The task is to find the biaxial strain in the (100) plane at which Ni3Sn3Sb (Cm) has a density of 8.363 g/cm³, within 0.006 g/cm³. Each trial is a PBE calculation in VASP. Runs are available at 0, +0.5, +1 and +1.5 % only, so the answer must be sought among these settings.

A first calculation at 0 % yields 8.406 g/cm³. As the current value is too high and stretching a crystal usually lowers its density, the search moves to +0.5 %. This gives 8.365 g/cm³. This is within the tolerance, so the search stops here.